A wanted volume per atom for MgTiO3 (R-3), reached by changing the pressure

At which pressure does the volume per atom of MgTiO3 (R-3) come to 10.267 Å³? The tolerance is 0.020 Å³. Runs are done with rigid-ion Morse in LAMMPS. Calculations can be done for 0, 2.5, 5 and 7.5 GPa and for no other settings.

At 0 GPa, the first calculation gives 10.568 Å³.
Current value: too high. Since pressure lowers the volume per atom, the search moves toward 2.5 GPa. The run at 2.5 GPa gives 10.414 Å³.
By a straight line through the last two results, the target lies near 4.9 GPa. 5 GPa is the closest setting available. It yields 10.272 Å³.
This is close enough. The search is complete after three runs.